**Screening crystals that contain oxygen for a target mean nearest-neighbour distance**

Which of 15 crystals that contain oxygen has a mean nearest-neighbour distance of 1.665 Å, within 0.020 Å? Runs with r2SCAN+rVV10 in the unnamed code test one candidate at a time. The table gives the known mean atomic mass of each candidate.

| candidate | structure | mean atomic mass (u) |
|---|---|---|
| BaTi2PbO6 | Pmm2 | 54 |
| Ba2CaTi4PbO12 | Fmm2 | 45 |
| CaZrAl2O6 | R32 | 28 |
| La2ScAlO6 | C2/m | 45 |
| SnO2 | rutile | 50 |
| ScPO4 | I4_1/amd | 23 |
| HfO2 | P4_2/nmc | 70 |
| Mg2ZnSn5O8 | Pmm2 | 52 |
| Zr3O | P6_322 | 72 |
| CuSn3O4 | Amm2 | 60 |
| MgSn3O4 | Amm2 | 56 |
| BaCaTi2O6 | Pmm2 | 37 |
| ZrAl2PbO6 | R32 | 45 |
| Y3O | P6_322 | 71 |
| Cu2O | Fd-3m | 48 |

Among crystals that contain oxygen, a higher mean atomic mass mostly goes with a larger mean nearest-neighbour distance, according to earlier results. We use this to choose the next candidate.

First candidate: HfO2. Its mean nearest-neighbour distance comes out at 2.059 Å.

The last result is too high, so the search moves to a lower mean atomic mass. Ba2CaTi4PbO12 (45 u) gives 2.026 Å.

This is too high. The next choice is ScPO4, whose mean atomic mass is lower, at 23 u. It gives 1.638 Å.

A straight line through the last two results puts the target at a mean atomic mass of about 25 u. Closest among those left is CaZrAl2O6 (28 u), which gives 1.928 Å.

Search ended. Based on the results so far and the search rule, the wanted crystal should have a mean atomic mass between 23 u and 28 u. No untried candidate lies in this range. The closest result was that of ScPO4, with 1.638 Å.